Among 10 crystals of two elements, we look for a band gap of 4.6 eV within 0.2 eV. Candidates are run one after another, with r2SCAN0 in VASP 6.6.1.

We already have the mean atomic mass for each crystal, listed below.

| candidate | mean atomic mass (u) |
|---|---|
| CdS (zinc blende) | 72 |
| SrCl2 (fluorite) | 53 |
| CdI2 (CdI2 type) | 122 |
| CaO (rock salt) | 28 |
| HgTe (zinc blende) | 164 |
| CsCl (CsCl type) | 84 |
| NaCl (rock salt) | 29 |
| RbBr (CsCl type) | 83 |
| KCl (CsCl type) | 37 |
| GaSb (zinc blende) | 96 |

We use a trend from earlier results for crystals of two elements: where the mean atomic mass is higher, the band gap is mostly smaller.

We start with HgTe, which gives 0.7 eV. Too low. Next is GaSb, whose mean atomic mass is lower, at 96 u. The result is 2.0 eV. This is too low, so we pick a crystal with a lower mean atomic mass: SrCl2, at 53 u. It gives 7.7 eV. The linear estimate is a mean atomic mass of about 76 u. The closest remaining candidate is CdS, at 72 u, which gives 3.1 eV. Across four runs, the search did not reach its goal. The data and the guiding rule place the wanted mean atomic mass between 53 u and 72 u. There is no untried candidate in that interval. The nearest value was 3.1 eV, for CdS.